What we set out to find was the pressure that brought the mean nearest-neighbour distance of LaSe (rock salt) to 2.97 Å within 0.01 Å, using PBEsol calculations in Quantum ESPRESSO 7.5. Only the settings 0, 1.5, 3 and 6 GPa are admissible for the calculations.

We started at 0 GPa and got 3.01 Å. Since pressure usually brings the atoms closer together, and our value was too high, we went to 3 GPa next. It came out at 2.97 Å. That landed within the tolerance, which ended the search.